Which biaxial strain in the (0001) plane gives ScGa2InO6 (R3) a density of 6.01 g/cm³, within 0.01 g/cm³? Runs with PET-OMat-S in UPET settle the question. Calculations are available only at the following settings: -3, -2, -1 and 0 %.

The first run, at 0 %, gives 5.80 g/cm³.

The result is too low, and because stretching a crystal usually lowers its density, the next setting is -1 %. It yields 5.87 g/cm³.

The last two runs, joined by a straight line, meet the target at about -3.0 %. The run at -3 %, the nearest available, gives 6.01 g/cm³.

The result meets the target of 6.01 g/cm³ within the tolerance, so no further run is needed. The search took three runs.